Target: a band gap of 0.54 eV for ZrTiSnSe6 (single layer), within 0.01 eV. Setting varied: biaxial strain in its plane. Method: r2SCAN in GPAW. The data set covers -1.2, 0, +1.2 and +2.4 % and no other settings.

The search begins at +2.4 %, with a result of 0.69 eV.

The first run used a setting at one end of the range. Its result was too high. Only settings on one side are left. The next run uses 0 % and gives 0.54 eV.

This matches the target of 0.54 eV within the tolerance. The search stops after two runs.